The mean nearest-neighbour distance of CaF2 (fluorite) is to be brought to 2.340 Å, within 0.002 Å. The required biaxial strain in the (001) plane is found by runs with PBEsol, done in VASP 6.6.1. Calculations can be carried out at -1, 0, +1 and +2 %, and at no other settings.

First, 0 % is tried. It gives 2.350 Å. −1 % is chosen next. The reason is that the current value is too high and stretching a crystal usually moves its atoms apart. The run at −1 % gives 2.339 Å. With this, the tolerance is met after two runs. No further runs are made. An interpolation between the runs places exactly 2.340 Å at about −0.91 %.